A search among sheets that contain hafnium for a given ionisation energy

The question here is which of 9 sheets that contain hafnium has an ionisation energy of 4.29 eV, within 0.09 eV. The ionisation energy is calculated one candidate at a time with rVV10 in the unnamed plane-wave code.

Earlier calculations provide the mean nearest-neighbour distance for every candidate, as summarised below.

```
candidate	form	mean nearest-neighbour distance (Å)
ZrHf2Se4S2	2 layers	2.63
HfSn3S8	single layer	2.60
Hf2TiSe4S2	single layer	2.58
HfW2O8	2 layers	1.81
HfTiSe2S2	single layer	2.53
HfTiGe2Te8	single layer	2.76
Zr2Hf3SeS9	2 layers	2.58
HfIn2Se3	single layer	2.79
HfSe2	single layer	2.71
```

For sheets that contain hafnium, previous results indicate that the ionisation energy is mostly lower where the mean nearest-neighbour distance is larger. This trend is used to choose candidates.

The search begins with ZrHf2Se4S2. Its calculated ionisation energy is 5.85 eV.

To bring the value down, we go to a larger mean nearest-neighbour distance. The candidate HfIn2Se3, at 2.79 Å, gives 4.28 eV.

This is the crystal that was looked for, so the search ends here.